The aim is to identify which of 11 crystals that contain zirconium has a mean nearest-neighbour distance of 2.5473 Å, to within 0.0100 Å. The mean nearest-neighbour distance is calculated with mBEEF in VASP, one candidate at a time.

The mean atomic mass of each candidate is already known and is listed in the following table.

| candidate | structure | mean atomic mass (u) |
|---|---|---|
| Zr3SnO8 | I-42m | 43 |
| Zr2CN | P4/mmm | 52 |
| ZrHfRuN3 | P3m1 | 69 |
| Zr2WSi2 | P4/mbm | 84 |
| ZrSiO4 | F-43m | 31 |
| Zr2TiTaN2 | Amm2 | 73 |
| ZrSnO4 | I4_1/a | 46 |
| Zr2VC3 | P-3m1 | 45 |
| ZrHf2VN4 | P3m1 | 69 |
| ZrC | rock salt | 52 |
| ZrSn3O8 | I-42m | 48 |

The choice of candidates draws on earlier results for crystals that contain zirconium, which indicate that a higher mean atomic mass mostly goes together with a larger mean nearest-neighbour distance.

The calculation for ZrSnO4, taken first, gives 2.0145 Å. Since the result falls short of the target, the next candidate is chosen with a higher mean atomic mass. This is Zr2TiTaN2, with a mean atomic mass of 73 u, and its calculation yields 2.1422 Å. This value is too low, so a crystal with a higher mean atomic mass is considered next: Zr2WSi2, whose mean atomic mass is 84 u. It gives 2.5433 Å. This crystal is therefore the one that was sought, and the search ends after three runs.